## Crystals of space group P1 screened by effective electron mass

Calculations with PBEsol in VASP are used to find which of 10 crystals of space group P1 has an effective electron mass of 0.4 mₑ. Candidates are taken one by one, and a deviation of up to 0.1 mₑ is accepted. Earlier calculations give the band gap for each candidate, as listed below.

| candidate | band gap (eV) |
|---|---|
| Y2ScAl5N8 | 1.3 |
| AlGa4InAs3P3 | 0.9 |
| ScGa4In3N8 | 1.0 |
| ZrSi2GeN4O2 | 3.3 |
| Si2AsP3O14 | 3.8 |
| AlAgTeS | 1.0 |
| Ga5InAs5P | 0.3 |
| Na2Ga2SiGe3O12 | 3.2 |
| Ga4Te3Se2S | 1.0 |
| ZrTi3O8 | 2.5 |

The search relies on a trend seen in earlier results for crystals of space group P1. Those with a larger band gap mostly have a larger effective electron mass.

The first candidate is ZrSi2GeN4O2. Its effective electron mass comes out as 1.4 mₑ. That is too high, so the next candidate has a smaller band gap: Y2ScAl5N8, with 1.3 eV. It gives 0.4 mₑ. That settles it: this is the crystal that was looked for.